We look for the strain along [100] under uniaxial stress at which MgZnGeO4 (Imma) has a volume per atom of 10.403 Å³, within 0.010 Å³. The runs use rigid-ion Morse in LAMMPS 22 Jul 2025. Only the following settings are available for calculation: -2, -1, 0, +1 and +2 %.

At 0 %, the first run yields 10.348 Å³. The current result is too low. It is known that stretching a crystal usually gives it more volume. The search therefore moves to +2 %, which yields 10.445 Å³. A line through the last two points meets the target at about +1.1 %. The run at +1 %, the nearest setting, yields 10.397 Å³. The tolerance is met, so no further run is needed.